Searching crystals of space group R3c that contain oxygen for a chosen lattice parameter a

Here we have 15 crystals of space group R3c that contain oxygen. We want one whose lattice parameter a is 5.09 Å, give or take 0.02 Å. The runs use PET-OMat-S in UPET, one candidate at a time.

The table gives the known mean atomic mass of each candidate.

```
candidate  mean atomic mass (u)
MgSiO3                     20.1
MnTlO3                     61.5
CdTiO3                     41.7
VCrO3                      30.2
TiAlO3                     24.6
TlNiO3                     62.2
CrInO3                     43.0
TiRuO3                     39.4
TiMnO3                     30.2
MnPtO3                     59.6
GaBiO3                     65.3
CrCoO3                     31.8
MnSnO3                     44.3
GaFeO3                     34.7
TiInO3                     42.1
```

We choose the next candidate with a rule from earlier results. For crystals of space group R3c that contain oxygen, the lattice parameter a is mostly larger when the mean atomic mass is higher. We start with CrCoO3. The result is 4.94 Å. This is too low. So we pick a crystal with a higher mean atomic mass: CdTiO3, with 41.7 u. It gives 5.41 Å. A linear estimate through the two most recent results gives a mean atomic mass of about 35.0 u. Of the candidates still available, GaFeO3 lies nearest at 34.7 u, and its result is 5.10 Å. It is within the tolerance, so the search ends with this crystal.